# The maximum zone-centre phonon frequency without LO shift of crystals that contain titanium and the search for a set value

The task: find, among 15 crystals that contain titanium, one with a maximum zone-centre phonon frequency without LO shift of 493 cm⁻¹, to within 20 cm⁻¹. Each candidate is calculated separately with MACE-MPA-0 in MACE. We already know the mean nearest-neighbour distance of every candidate from earlier calculations. Here they are.

```
candidate            mean nearest-neighbour distance (Å)
TiAlCN (R3m)                                       2.087
TiSiSn2O8 (Cmm2)                                   1.896
TiAlRh (P3m1)                                      2.605
Ba3HfTi2O9 (P4mm)                                  2.171
Ti2CrCN2 (P3m1)                                    2.063
ZrTi3O8 (P2)                                       1.899
Ti2Co3Si4 (P-3m1)                                  2.325
TiTaGe2 (Pmm2)                                     2.695
CaLaTi2O6 (Fm-3m)                                  2.125
ZrHfTiO6 (Imm2)                                    2.140
LaTiAl2O6 (P-3m1)                                  1.943
Ti2HgO2 (P4mm)                                     2.230
SrSc2TiO6 (R32)                                    1.977
Ba3Ti2TaO9 (P4/mmm)                                2.172
TiNb2CN2 (P-3m1)                                   2.164
```

For crystals that contain titanium, a larger mean nearest-neighbour distance mostly means a lower maximum zone-centre phonon frequency without LO shift. We use this to choose the next candidate. First candidate: Ba3Ti2TaO9. Result: 555 cm⁻¹. Above the target. Next candidate: Ti2HgO2, with a larger mean nearest-neighbour distance of 2.230 Å. Result: 493 cm⁻¹. The result is within the tolerance of the target. We have found the crystal.